Finding the share of S replaced by Te that gives Sn2SeS (single layer) a chosen mean nearest-neighbour distance

For Sn2SeS (single layer), the mean nearest-neighbour distance depends on the share of S replaced by Te. The search seeks a mean nearest-neighbour distance of 2.63 Å, within 0.01 Å. The calculations use UPET with PET-OMAD-S. The possible settings are 0, 25, 50, 75 and 100 %. Values between them were not calculated.

The first run is made at 50 %. The result is 2.72 Å. This lies above the target. To find the direction, a run at 100 % follows. It yields 2.80 Å. The value moved away from the target. So 25 %, in the other direction, is tried next. It gives 2.67 Å. A straight line through the last two runs reaches the target at about 2 %. The nearest available setting is 0 %. It gives 2.63 Å. The result lies within the tolerance. No further runs were needed.